Our goal is to find, among 12 films that contain bismuth, a crystal with an ionisation energy of 4.783 eV, to within 0.100 eV. The ionisation energy is calculated with PBEsol in SIESTA, one candidate at a time.

We start from what earlier calculations tell us about the mean nearest-neighbour distance of each candidate:

| candidate | crystal structure | film | mean nearest-neighbour distance (Å) |
|---|---|---|---|
| GaInBiAs(11-20) | P3m1 | 4.3 Å | 2.55 |
| Al2BiAs(11-20) | R3m | 4.3 Å | 2.51 |
| BaLaHfBiO6(001) | – | 9 Å, Bi at the surface | 2.17 |
| LaNiBi(110) | half-Heusler | 11.7 Å | 2.70 |
| Rb5Sr2Bi3(100) | I4/mmm | 11.7 Å | 3.55 |
| KMgBi(100) | – | 7 Å, K at the surface | 3.13 |
| YNiBi(110) | half-Heusler | 13.5 Å | 2.69 |
| NaYBi(100) | I4/mmm | 4.8 Å | 3.10 |
| LiLaBi2(100) | P4/nmm | 4.5 Å | 2.98 |
| BiVO4(110) | I4_1/amd | 5.2 Å | 1.81 |
| GaInBiSb(11-20) | R3m | 4.5 Å | 2.72 |
| CaMg2Bi2(0001) | P-3m1 | 22.8 Å | 2.98 |

We can use a trend from earlier results: among films that contain bismuth, when the mean nearest-neighbour distance goes up, the ionisation energy mostly goes down. So when the ionisation energy should be lower, we pick a candidate whose mean nearest-neighbour distance is larger.

First up is KMgBi(100), with an ionisation energy of 3.341 eV. This is below the target. The next crystal is YNiBi(110), whose mean nearest-neighbour distance of 2.69 Å is smaller. It gives 3.340 eV. YNiBi(110) doesn't follow the rule of thumb, since its result lies further from the target. So there is more to it than the mean nearest-neighbour distance. With the value below the target, BaLaHfBiO6(001) is tried next for its smaller mean nearest-neighbour distance of 2.17 Å. The result is 5.002 eV. The result exceeds the target. The next choice, Al2BiAs(11-20), has a larger mean nearest-neighbour distance of 2.51 Å and gives 4.941 eV. Too high. GaInBiAs(11-20), whose mean nearest-neighbour distance is 2.55 Å, is larger in mean nearest-neighbour distance and gives 4.853 eV. That settles it: this is the crystal we were looking for, found after five runs.